### Picking out a crystal with the right formation energy from crystals that contain zinc

Here we search among 14 crystals that contain zinc for a formation energy of −2.848 eV/atom. A result within 0.100 eV/atom counts as a match. We calculate the candidates one after another with PBE+U in VASP 6.6.1. Earlier calculations give us the volume per atom of every candidate. These values are collected in the following table.

```
candidate             volume per atom (Å³)
EuZnSe2 (Pnma)                        26.3
Li4Gd7Zn4Si10 (Cmmm)                  18.8
Eu2Zn6Ge3 (P-62m)                     20.1
Mn2ZnGe2O7 (P-42_1m)                  13.3
Nb2Zn2Fe2O9 (Cc)                      11.7
ZnCrRhO4 (P4_322)                     11.1
MnZn7O8 (P3m1)                        12.6
Eu2ZnB6O12 (R-3)                      11.2
V8Zn3CoO16 (P1)                       11.2
V2Zn2CrO8 (Cmce)                      11.6
Na2ZnCrF7 (Imma)                      13.3
Ba5EuZn2Au20 (Pmm2)                   23.9
EuZn5Ga (P6_3/mmc)                    18.3
MgZn7Co2O10 (P3m1)                    12.4
```

Earlier calculations on crystals that contain zinc show a trend that guides our choice: crystals of this kind with a larger volume per atom mostly have a higher formation energy.

1. We start with MgZn7Co2O10, whose formation energy comes out as −1.803 eV/atom.
2. The result is above the target. Moving to a smaller volume per atom leads to Eu2ZnB6O12, whose volume per atom is 11.2 Å³. The calculation gives −2.883 eV/atom.

Because this result is within the tolerance, this crystal is the one we were looking for.